The share of Al replaced by Pb needed for a given distance to the site's neighbours of LaAlO3 (R-3c)

Here I looked for the share of Al replaced by Pb that gives LaAlO3 (R-3c) a distance to the site's neighbours of 2.2042 Å, allowing a deviation of 0.0070 Å. All runs used PBEsol in the unnamed code. Keep in mind that we can only run the calculations at 0, 7.14, 12.5 and 25 %, so the answer has to be one of those settings.

A first run at 25 % gives 2.2806 Å. Starting at an extreme setting has a useful consequence here: the value was too high, so every remaining candidate lies on the same side. The next run used 7.14 % and returned 2.1862 Å. A straight line through the last two runs reaches the target at about 10.5 %. The nearest setting available is 12.5 %, which gives 2.2029 Å. That is close enough to 2.2042 Å, so no further runs were needed.